### Selecting from crystals of four elements by Fermi velocity

Among 9 crystals of four elements, one with a Fermi velocity of 6.80 ×10⁵ m/s (tolerance 0.20 ×10⁵ m/s) is sought. The Fermi velocity is calculated candidate by candidate using vdW-DF-cx in SIESTA 5.4.2.

Each candidate's mean nearest-neighbour distance is already known from earlier work and is given in the table below.

```
candidate	mean nearest-neighbour distance (Å)
ScInGeS (P3m1)	2.60
TaRhWMo (F-43m)	2.73
CuGeAsTe (R3m)	2.46
InCuAgIr (Pmmm)	2.75
HgSnTeSe (P4/mmm)	2.97
AlAuNCl (R3m)	2.11
AlAuBrN (R3m)	2.15
FeCoCuPd (Pmmm)	2.52
MgCuSeS (P3m1)	2.35
```

Among crystals of four elements, a larger mean nearest-neighbour distance has mostly gone with a higher Fermi velocity in earlier results. The search uses this to pick the next candidate. FeCoCuPd is tried first and gives 3.00 ×10⁵ m/s. As the result is too low, the search moves to a larger mean nearest-neighbour distance, choosing HgSnTeSe (2.97 Å). This gives 6.68 ×10⁵ m/s. This is the crystal that matches 6.80 ×10⁵ m/s, so the search finishes here.